The question was at which biaxial strain in the (100) plane the volume per atom of NaLi3H4 (Pmmm) comes to 9.24 Å³, within 0.03 Å³. We answered it with PBEsol calculations in SIESTA 5.4.2. The calculations are limited to -1.5, -0.75, 0, +0.75 and +1.5 %.

The initial run at 0 % resulted in 9.51 Å³. So far the result is too high. It is known that stretching a crystal usually gives it more volume. The search therefore moves to -1.5 %. There the value is 9.26 Å³. The run at -1.5 % gave 9.26 Å³, which meets the target of 9.24 Å³. The search took two runs.